Target: a band gap of 0.19 eV for AgF (single layer), within 0.01 eV. The biaxial strain in its plane is varied in r2SCAN runs with VASP. We can run at -2, -1, 0, +1 and +2 % only.

At 0 %, the first run gives 0.30 eV.

This is above the target. With a single run the direction is unclear, so +2 % is tried next: 0.48 eV.

A straight line through the two latest runs hits the target at about −1.2 %. At −1 %, the nearest available setting, the result is 0.23 eV.

Right direction, not far enough. Next is −2 %, which gives 0.19 eV.

With this result inside the tolerance, the search is complete.